At what biaxial strain in the (100) plane does the in-plane stress of SiS2 (Ibam) reach 1.774 GPa, to within 0.200 GPa? We answer this with calculations using PBE+D3(BJ) in GPAW 26.7.0. Runs are available at -2.4, -1.2, +1.2 and +2.4 % only, so the answer must be sought among these settings.

A first calculation at +1.2 % yields 0.863 GPa. Our value is too low at this stage. Since more stretching needs more tensile stress, the next setting to try is +2.4 %, and it gives 1.683 GPa. This lies within the tolerance, so we are finished after two runs.